## Picking out one of the crystals of space group P-3m1 by its formation energy

Target: a formation energy of -0.772 eV/atom, within 0.100 eV/atom, among 13 crystals of space group P-3m1. Each candidate is calculated separately with r2SCAN in VASP.

Known mean atomic mass for all candidates:

| candidate | mean atomic mass (u) |
|---|---|
| Ir2RuSi6 | 72.67 |
| Nb3Mo3C2N4 | 53.88 |
| CoAgSn2 | 101.06 |
| Cu2Rh | 76.67 |
| BaSrNi2S6 | 53.47 |
| K3Mg2CdF9 | 29.95 |
| ZnMoN2 | 47.34 |
| AlBiO3 | 56.79 |
| CrMoN2 | 43.99 |
| In3Cu2 | 94.31 |
| Ba3NbSn2O9 | 59.09 |
| ZnSn2Se3 | 89.95 |
| Ca2MgS3 | 33.44 |

Past results on crystals of space group P-3m1 point one way. A higher mean atomic mass usually comes with a higher formation energy, and that helps decide what to try.

The first run is for Cu2Rh: 0.034 eV/atom. That's too high, so next is a crystal with a lower mean atomic mass: Ba3NbSn2O9, at 59.09 u. It gives -2.679 eV/atom. A straight line through the last two results puts the target at a mean atomic mass of about 71.45 u. Among the remaining candidates, Ir2RuSi6 comes nearest, at 72.67 u. It gives -0.432 eV/atom. Nothing found after three runs. The goal was -0.772 eV/atom, and the results point to a mean atomic mass somewhere between 59.09 u and 72.67 u. No candidate left to try sits in that range. The nearest value came from Ir2RuSi6, with -0.432 eV/atom.